A maximum zone-centre phonon frequency without LO shift of 239 cm⁻¹, within 10 cm⁻¹, is looked for among 9 crystals that contain ruthenium. Candidates are calculated singly with rev-vdW-DF2 in CP2K.

The candidates are listed with their known mean atomic mass.

| candidate | structure | mean atomic mass (u) |
|---|---|---|
| HfRu | CsCl type | 139.78 |
| RuSb2 | Pnnm | 114.86 |
| RuPbN2 | R3m | 84.07 |
| AlRu | CsCl type | 64.03 |
| GaRu | CsCl type | 85.40 |
| RuBi2 | Pnnm | 173.01 |
| RuMo | WC type | 98.51 |
| Al2Ru | Fddd | 51.68 |
| RuSbAs | Pmn2_1 | 99.25 |

Previous calculations on crystals that contain ruthenium mostly show a lower maximum zone-centre phonon frequency without LO shift for those with a higher mean atomic mass. The search was guided accordingly.

The first candidate is HfRu, for which 161 cm⁻¹ is obtained. Too low a value is found, so the search moves to a lower mean atomic mass. For RuSb2, with 114.86 u, 232 cm⁻¹ is obtained. Since the result lies within the tolerance of the target, the search among the crystals is ended here, after two runs.